Search among crystals of space group I4_1/amd for a specified minimum direct gap

Which of 15 crystals of space group I4_1/amd has a minimum direct gap of 1.4 eV, to within 0.2 eV? Candidates are calculated one after another with PBEsol in VASP. Earlier calculations provide the formation energy for every candidate, as given in the following table.

```
candidate  formation energy (eV/atom)
NaAlS2                          −1.08
LaPO4                           −3.12
ZrS2                            −1.48
TaBiO4                          −2.15
NaScO2                          −2.86
SnSiO4                          −2.19
ZrSiO4                          −3.26
YInN2                           −0.87
ZrO2                            −3.52
HfSiS4                          −1.06
CsReS4                          −0.52
LiYO2                           −3.02
ZrTiO4                          −3.27
CaCrO4                          −2.45
Li3AlN2                         −0.51
```

Among crystals of space group I4_1/amd, earlier results indicate that a higher formation energy mostly goes with a smaller minimum direct gap. The choice of candidates follows this trend.

1. The search begins with LaPO4, for which the calculated minimum direct gap is 5.0 eV.
2. That is too high, so the next candidate has a higher formation energy: Li3AlN2, at −0.51 eV/atom. It gives 0.5 eV.
3. Linear estimation from the two latest results points to a formation energy near −1.03 eV/atom. The remaining candidate closest to this is HfSiS4 (−1.06 eV/atom), for which the result is 1.8 eV.
4. The straight line defined by the last two results meets the target at a formation energy of approximately −0.89 eV/atom. The next calculation is therefore for YInN2, whose formation energy of −0.87 eV/atom is the closest available, and it gives 1.4 eV.

The deviation from the target is within the tolerance, which identifies this crystal as the one sought.